Calculations with PBEsol in the unnamed code, done for one candidate at a time, are used to find which of 14 crystals of four elements has a minimum direct gap of 3.3 eV, within 0.1 eV.

Earlier calculations give the following values of formation energy for the candidates.

```
candidate           formation energy (eV/atom)
ZnAg2SnS4 (Pmn2_1)                      −0.396
B4SbAsP2 (Cm)                           −0.043
AlGaIn4N6 (P3m1)                        −0.259
HfSi2SnO8 (P3m1)                        −2.398
Sc2ZrPbO6 (P4/mmm)                      −2.572
Y3Sc2GaN6 (C2/m)                        −1.525
Y2BeAs2Te (P-6m2)                       −0.802
Na2LiCuSe2 (P-6m2)                      −0.842
MgZnCd2S4 (Pm)                          −0.869
ZnBe2Cd3Se6 (P1)                        −0.627
La2ScAlO6 (P2_1/c)                      −3.490
AlGa4InAs6 (Cm)                         −0.307
Cs2AlCuCl6 (Fm-3m)                      −1.550
Li2MgZrO4 (I-4m2)                       −2.774
```

Since earlier results for crystals of four elements show a smaller minimum direct gap mostly where the formation energy is higher, the candidates are chosen with this in mind.

The search begins with Sc2ZrPbO6, which gives 1.1 eV.

Too low. Moving to a lower formation energy, the next choice is La2ScAlO6 (−3.490 eV/atom), which yields 4.3 eV.

This is too high, so a crystal with a higher formation energy comes next: Li2MgZrO4, whose formation energy is −2.774 eV/atom. It gives 3.3 eV.

This is the crystal that was looked for, and the search ends here.